Calculations with revTPSS, run in VASP, are used here to find the biaxial strain in the (001) plane that brings the volume per atom of WSi2 (I4/mmm) to 13.782 Å³ within 0.030 Å³. The calculations can only be run at a fixed set of settings: 0, +1, +2 and +3 %.

To begin with, a calculation at 0 % yields 13.336 Å³. It is well established that stretching a crystal usually gives it more volume. Given that the current value is too low, +2 % is the natural next choice, and it yields 13.786 Å³. This lands close enough to the target of 13.782 Å³, and the search stops there.